A target Young's modulus among crystals that contain titanium

Calculations with r2SCAN in the unnamed code are run on one candidate at a time to find which of 12 crystals that contain titanium has a Young's modulus of 301 GPa, within 7 GPa. Below is the formation energy of each candidate, taken from earlier calculations.

| candidate | structure | formation energy (eV/atom) |
|---|---|---|
| TiTaW2 | P4/mmm | 0.01 |
| HfTiPC | P4/mmm | -0.80 |
| Ti2Mo2CN | I-4m2 | -0.66 |
| Zr2HfTiN4 | I-4m2 | -1.89 |
| TiSiC2 | P3m1 | -0.29 |
| Ti6AlSnC2 | Fm-3m | -0.69 |
| MgTiO3 | R-3 | -3.24 |
| TiCo2Si2 | I4/mmm | -0.56 |
| Ti2Al5Mo | P4/mmm | -0.37 |
| Mg4TiSiO8 | F-43m | -3.08 |
| TiWN | I4_1md | -0.84 |
| Ti2TaAl5 | P4/mmm | -0.40 |

Earlier results for crystals that contain titanium show that those with a higher formation energy mostly have a lower Young's modulus, which guides the choice.

Starting with TiTaW2, the calculated Young's modulus is 178 GPa. The last result is too low, so a crystal with a lower formation energy comes next: Zr2HfTiN4, at -1.89 eV/atom. It gives 416 GPa. The straight line through the two latest results meets the target at a formation energy near -0.97 eV/atom. The next candidate, TiWN (-0.84 eV/atom), returns 349 GPa. Drawing a straight line through the last two points gives a formation energy of roughly -0.09 eV/atom. Nearest among the rest is TiSiC2 (-0.29 eV/atom), yielding 226 GPa. A straight line through the last two results puts the target at a formation energy of about -0.63 eV/atom. Of those left, Ti2Mo2CN comes nearest (-0.66 eV/atom) and gives 214 GPa. Ti2Mo2CN runs against the expected trend and moves away from the target. Other factors besides the formation energy play a part. The search continues. As the value is below the target, HfTiPC is chosen next for its lower formation energy of -0.80 eV/atom. It yields 301 GPa. Close enough to 301 GPa, so this crystal is the one looked for.